## Finding the biaxial strain in the (0001) plane that gives Si (P6_3/mmc) the wanted volume per atom

The goal is to find the biaxial strain in the (0001) plane at which the volume per atom for Si (P6_3/mmc) comes to 19.88 Å³, within 0.04 Å³. I ran r2SCAN calculations in VASP at several settings. For reference, the setup only allows runs at -2.25, -1.5, -0.75 and 0 %.

The first setting tried is 0 %, which gives 20.11 Å³. As the value is too high and stretching a crystal usually gives it more volume, the search shifts to -1.5 %. That run gave 19.61 Å³. A straight line through the last two runs hits the target at about -0.69 %. The nearest setting available is -0.75 %, which gives 19.86 Å³. The search ends at -0.75 %, with 19.86 Å³ against 19.88 Å³, after three runs in total.